### The biaxial strain in its plane at which Pt3Te2Se2S2 (single layer) reaches a target minimum direct gap

This section records a search for the biaxial strain in its plane that brings the minimum direct gap of Pt3Te2Se2S2 (single layer) to 0.99 eV, with a tolerance of 0.01 eV. All runs use PBEsol in CP2K. Calculations are available only at the following settings: -1, 0, +1 and +2 %.

The first setting tried is +2 %, and the value there is 1.04 eV. The first run was made at a setting at one end of the range, and its value was too high, so only settings on one side remain. The next run therefore uses 0 %, which gives 0.91 eV. A linear estimate from the last two runs puts the target at about +1.2 %. The closest setting available is +1 %, and it gives 0.99 eV. This is within the tolerance, and the search ends after three runs.